This search asks which biaxial strain in the (001) plane gives Mg4ZrSnO8 (P2/m) a density of 4.41 g/cm³, within 0.01 g/cm³. The calculations are done with MACE-MPA-0+D3(BJ) in MACE 0.3.16. Runs can be done at 0, +1.5, +3 and +4.5 %, but not at any setting in between or beyond.

A first calculation at 0 % yields 4.49 g/cm³.

Physics helps here: stretching a crystal usually lowers its density. As the current value is too high, we move to +1.5 %. The result is 4.41 g/cm³.

This result is close enough, so no further runs are needed.